### In2O3 (R-3c): finding the right share of In replaced by Al for a target band gap

Take In2O3 (R-3c). Which share of In replaced by Al gives it a band gap of 1.5 eV, to within 0.2 eV? We'll find out by running PBE in VASP. We can't pick any setting we like. We can run at 25, 50, 75 and 100 %, and only there.

First run: 100 %. Result: 5.9 eV. The first run used the extreme setting. Its value came out too high. That leaves one direction. We try 75 % and get 3.5 eV. A linear estimate from the last two runs says about 54 %. Closest available is 50 %. It gives 2.3 eV. Draw a straight line through the last two runs. It hits the target at about 33 %. The nearest setting we can use is 25 %. There we get 1.6 eV. That is close enough to 1.5 eV. The search is done after four runs.